Search among 13 crystals of space group Fm-3m for a band gap of 4.89 eV, tolerance 0.30 eV. Each candidate run separately with GLLB-SC in GPAW 26.7.0. Structures were relaxed beforehand with a different method, PBE. Table of candidates with their known mean atomic mass:

| candidate | mean atomic mass (u) |
|---|---|
| Rb2SnI6 | 117 |
| Sr2TaAlO6 | 48 |
| Ba2HfTiO6 | 60 |
| Ba2TiSnO6 | 54 |
| Cs2SnI6 | 127 |
| Cs2NaYCl6 | 59 |
| SbF3 | 45 |
| K2PdCl6 | 44 |
| BaSrTi2O6 | 42 |
| K2SnBr6 | 75 |
| MgZrF6 | 29 |
| Tl3PBr6 | 112 |
| Ba2ZrHfO6 | 64 |

We pick using a trend seen before in crystals of space group Fm-3m. Those with a higher mean atomic mass mostly have a smaller band gap. The trend is not assumed beyond crystals of space group Fm-3m.

Began with MgZrF6, which gives 11.31 eV.

Over target, so higher mean atomic mass next. Candidate Tl3PBr6, mean atomic mass 112 u. Result: 1.30 eV.

Linear estimate: mean atomic mass near 82 u. Nearest remaining candidate is K2SnBr6, at 75 u. Got 2.71 eV.

This is below the target, so a crystal with a lower mean atomic mass is next: Ba2TiSnO6, with 54 u. It gives 4.79 eV.

This crystal is the one we wanted. Search done after four runs.